Among 13 crystals of space group R3m, I searched for one whose c-axis lattice thermal conductivity at 300 K is 17.4 W/(m K) to within 0.8 W/(m K). Each candidate was calculated separately with PET-MAD-S 1.6 in UPET. The table below gives the Debye temperature of each candidate, taken from earlier calculations.

| candidate | elastic Debye temperature (K) |
|---|---|
| Al2GaIn2P5 | 378.64 |
| GaIn6Sb7 | 201.62 |
| Al5SbAsP3 | 417.75 |
| Ga7Sb6As | 258.12 |
| Al2GaIn2As5 | 295.01 |
| Al2GaIn2Sb5 | 226.11 |
| ScInN2 | 414.26 |
| Ga5Sb3P2 | 294.43 |
| GaIn6As7 | 237.46 |
| In5SbAsP3 | 246.87 |
| Zn5Cd2S7 | 295.37 |
| Al7Sb2As4P | 354.90 |
| Al2GaIn2N5 | 552.82 |

Among crystals of space group R3m, earlier results indicate that a higher Debye temperature usually comes with a higher c-axis lattice thermal conductivity at 300 K. This tells me which candidate to try.

I started with In5SbAsP3 and obtained 7.8 W/(m K).

To bring the value up, I picked Al7Sb2As4P, with a higher Debye temperature (354.90 K), and got 17.8 W/(m K).

This is the crystal the search was meant to find, and no further candidates need checking.